To find which of 10 crystals of three elements reaches a volume per atom of 29.05 Å³ (within 0.70 Å³), candidates were run one by one with PET-MAD-S 1.6 in UPET 0.3.1. For guidance, the table gives the already known mean atomic mass of every candidate.

```
candidate	structure	mean atomic mass (u)
HfNbN2	P-6m2	74.85
Sn3SeS2	P-3m1	83.20
ZnPb2S3	P-3m1	95.99
LaAlPb	I4_1md	124.36
Ge4TeSe3	R3m	81.88
Cd2AsCl	P3m1	83.80
RbBiS2	R-3m	89.64
ZnCd3Te4	Pm	114.13
In2Ge2O7	Fd-3m	44.26
Zn6Se5S	Cm	68.27
```

Earlier results for crystals of three elements show that those with a higher mean atomic mass mostly have a larger volume per atom. This guides the choice of candidates.

A first calculation for Zn6Se5S returns 22.24 Å³. With the result too low, the search moves to RbBiS2, whose mean atomic mass is 89.64 u, a higher value. It yields 29.02 Å³. That matches the target of 29.05 Å³, and the search ends after two runs.